The aim is to identify, among 12 crystals that contain oxygen, one with a band gap of 3.964 eV within 0.200 eV, and to this end the candidates are calculated one at a time with HSE06 in the unnamed code.

Earlier calculations have already provided the formation energy for every candidate, and these values are collected below.

```
candidate           structure  formation energy (eV/atom)
Ba2ScTaO6               Fm-3m                      -3.324
SrVO3        cubic perovskite                      -2.782
CaGeO3       cubic perovskite                      -2.256
GaIrO4                 I4_1md                      -1.129
LaLu3Al4O12             Im-3m                      -3.281
Ba2TaInO6               Fm-3m                      -2.773
Hf2SiSnO8                Immm                      -2.800
TiGe3N4O2                  P1                      -0.910
Ir3WO8                   Immm                      -1.119
YNbO4                  I4_1/a                      -3.305
CuAuO2                   R-3m                       0.224
Lu2NiO4                I4/mmm                      -2.750
```

Among crystals that contain oxygen, a higher formation energy has mostly gone together with a smaller band gap in earlier results, which provides a guide for the search.

The first candidate is LaLu3Al4O12, and its band gap is calculated to be 4.724 eV. The result is too high, so a candidate with a higher formation energy is needed, and Hf2SiSnO8, at -2.800 eV/atom, gives 3.842 eV. The search therefore ends with this crystal, which matches the target of 3.964 eV after two runs.